Worked example: searching crystals that contain hafnium for a given density of states near the Fermi level

Suppose a density of states near the Fermi level of 0.47 states/eV per atom is required, within 0.01 states/eV per atom. Which of 12 crystals that contain hafnium provides it? We calculate candidates one at a time, using VASP with r2SCAN. Before starting, we collect the volume per atom of each candidate from earlier calculations in a table.

\begin{tabular}{lrr}
\hline
candidate & structure & volume per atom (Å³) \\
\hline
ZrHfCN & Cm & 12.269 \\
HfPd & Cmcm & 18.373 \\
Hf3Ga2Cu4 & P-62m & 15.475 \\
HfMo3N4 & C2/m & 10.473 \\
Hf2Nb3C2N3 & Imm2 & 11.320 \\
ZrHf5N2 & C2 & 17.393 \\
HfH2 & fluorite & 8.607 \\
HfTi3Al2C2 & P3m1 & 14.561 \\
HfHg2 & cubic Laves & 21.386 \\
Hf3Pd5 & P4/mmm & 17.102 \\
Hf3Ti3C4 & P3m1 & 13.761 \\
Hf2TiCN2 & P-3m1 & 11.191 \\
\hline
\end{tabular}

For crystals that contain hafnium, a larger volume per atom mostly goes with a higher density of states near the Fermi level, as earlier results show. We use this to choose. Starting with HfPd, the calculation gives a density of states near the Fermi level of 0.55 states/eV per atom. To bring the result down, the search picks a crystal with a smaller volume per atom: Hf3Pd5 (17.102 Å³). It gives 0.47 states/eV per atom. That result matches the target of 0.47 states/eV per atom, and the search stops after two runs.